On the share of Ga replaced by In required for a given volume per atom of AlGa5N6 (P31m)

For AlGa5N6 (P31m), the share of Ga replaced by In is sought at which the volume per atom comes to 14.30 Å³, within 0.20 Å³. Each run is a calculation with r2SCAN in VASP 6.6.1. The set of settings at which calculations were possible is limited to 0, 20, 60, 80 and 100 %.

The starting point is 80 %, for which the calculation returns 13.84 Å³. The result falls short of the target, but one run alone does not show which way to move. A second run at 60 % gives 13.15 Å³. On a linear estimate from the last two points, the target should be reached at roughly 93 %. At 100 %, the nearest setting available, the calculation gives 14.61 Å³. The search ends without a suitable setting. Although 14.30 Å³ lies between the results for 80 % and 100 %, which are adjacent among the available settings, both fall outside the tolerance. Of these, 100 % comes closest, giving 14.61 Å³, and a straight line between the two results would reach the target near 92 %.